### Finding a crystal with a target band gap among crystals that contain zinc

We look for a crystal among 10 crystals that contain zinc with a band gap of 2.821 eV, to within 0.100 eV. Each candidate is calculated separately, using r2SCAN in Quantum ESPRESSO 7.5. The relaxation of the structures was carried out with PBE, before the calculations reported here. The following table gives the known mean atomic mass of each candidate.

| candidate | structure | mean atomic mass (u) |
|---|---|---|
| Zn2Al3Ni5 | P4/mmm | 50.5 |
| MgZn3S4 | Pmm2 | 43.6 |
| ZnNi | CsCl type | 62.0 |
| Mn2ZnPd | P4/mmm | 70.4 |
| Mg3ZnO4 | Pm-3m | 25.3 |
| ZnS | P3m1 | 48.7 |
| MnZnNi2 | Pmmm | 59.4 |
| MgZn2O3 | P6_3mc | 33.8 |
| MgZn2CdO4 | P3m1 | 41.4 |
| CaMgZnN2 | P2/c | 31.6 |

In earlier results for crystals that contain zinc, the band gap has mostly been smaller where the mean atomic mass is higher, so the mean atomic mass serves as a guide for picking candidates.

The search begins with CaMgZnN2, whose band gap is 1.638 eV. The target lies above this result, so the search continues with Mg3ZnO4, which has a lower mean atomic mass of 25.3 u. It yields 2.886 eV. This is the crystal the search was looking for.